**Setting the pressure to hit a target volume per atom for Pb2TeSe (P4/mmm)**

I looked for the pressure at which Pb2TeSe (P4/mmm) has a volume per atom of 32.151 Å³, within 0.100 Å³. The runs used PBE in VASP. The calculations can only be done at 0, 1, 2 and 3 GPa, so those are the values to pick from.

At 0 GPa, the result was 32.902 Å³. So far the value is too high. Since pressure lowers the volume per atom, the next setting should be 2 GPa. It gives 31.507 Å³. From the last two runs, a linear estimate gives roughly 1.1 GPa. So I ran 1 GPa, the nearest setting. That gave 32.163 Å³. This lies within the tolerance of the target. The search took three runs.